I sought the share of Zr replaced by Ti at which the mean nearest-neighbour distance of ZrN (rock salt) reaches 2.2748 Å within 0.0090 Å, using PET-OMAD-S calculations in UPET. Calculations can be carried out only at the following settings: 0, 33.3, 66.7 and 100 %.

I began at 33.3 % and obtained 2.1931 Å. With the result below the target and no direction yet known, I tried 66.7 % next, which gave 2.1197 Å. The last step moved the wrong way, so I next tried 0 %, on the other side, which gave 2.2751 Å. This lies within the tolerance around the target of 2.2748 Å, so I ended the search after three runs.

The table below lists all the runs described above in the order in which I carried them out.

| share replaced (%) | mean nearest-neighbour distance (Å) |
|---|---|
| 33.3 | 2.1931 |
| 66.7 | 2.1197 |
| 0 | 2.2751 |